Goal: a density of 15.439 g/cm³ for NiW (P4/mmm), within 0.020 g/cm³, by choice of biaxial strain in the (001) plane. The runs are done with PBEsol in Quantum ESPRESSO. Only the settings -1.6, -0.8, 0, +0.8 and +1.6 % are available for runs.

The first run, at 0 %, gives 15.553 g/cm³. It is known that stretching a crystal usually lowers its density. The value so far is too high, so the next run uses +1.6 %, with a result of 15.334 g/cm³. Fitting a straight line to the last two results puts the target near +0.83 %. The run at +0.8 %, the nearest setting, gives 15.442 g/cm³. This falls within the tolerance. The search is complete after three runs.